Aim: the share of O replaced by S that brings the lattice parameter b of ZnPt3O6 (Cmmm) to 10.8944 Å, within 0.0800 Å. Method: SevenNet-0 in SevenNet. My calculations are restricted to the settings 0, 16.7, 66.7 and 100 %, so I cannot evaluate any value in between.

My first calculation is at 100 %, with a result of 11.6690 Å. 16.7 % is my second choice: the first run sat at one end of the available settings and returned a value that was too high, so the remaining options all lie on one side. The run with 16.7 % gives 10.5679 Å. With the target between the values at 16.7 % and 100 %, the next run is at 66.7 %. It yields 10.8753 Å. This is close enough to 10.8944 Å, so no further run is needed. Interpolated between the runs, the value of exactly 10.8944 Å lies at about 67.5 %.

The following table records each of the runs above, in the order in which they were made.

```
share replaced (%)    b (Å)
100                 11.6690
16.7                10.5679
66.7                10.8753
```